The aim is to find the pressure at which Ag2Se (Pn-3m) has a minimum direct gap of 3.37 eV, to within 0.01 eV. Calculations were carried out with PBE0@PBE in GPAW. Before these calculations, all structures were relaxed with LDA. The setting may take the values 0, 0.5, 1 and 1.5 GPa and no others.

The value obtained at 0 GPa, the starting point, is 3.33 eV. The value from the first run, taken at an end of the range, was too low. Since the search cannot go further in that direction, it proceeds to 0.5 GPa, where the value is 3.36 eV. This agrees with the target of 3.37 eV within the tolerance, and the search ends after two runs.